The aim of this series of runs is to find the biaxial strain in the (110) plane at which the density of KZnF3 (cubic perovskite) reaches 3.99 g/cm³, within 0.01 g/cm³. Each run is a WC calculation in GPAW 26.7.0. Calculations in this data set can be run only at -1.2, 0, +1.2 and +2.4 %, and no intermediate settings are available.

The first run, at +2.4 %, gives 3.93 g/cm³. The result up to here was too low. Given that stretching a crystal usually lowers its density, the appropriate next setting was 0 %, and it gave 4.03 g/cm³. From a straight line through the previous two points, the target should lie at about +1.0 %. The run at +1.2 %, the closest setting available, returns 3.98 g/cm³. At +1.2 % the calculation gives 3.98 g/cm³, close enough to 3.99 g/cm³, and the search ends after three runs.

The following table records each of the runs described above, kept in the order in which they were made.

<table>
<tr><th>strain (%)</th><th>density (g/cm³)</th></tr>
<tr><td>2.4</td><td>3.93</td></tr>
<tr><td>0</td><td>4.03</td></tr>
<tr><td>1.2</td><td>3.98</td></tr>
</table>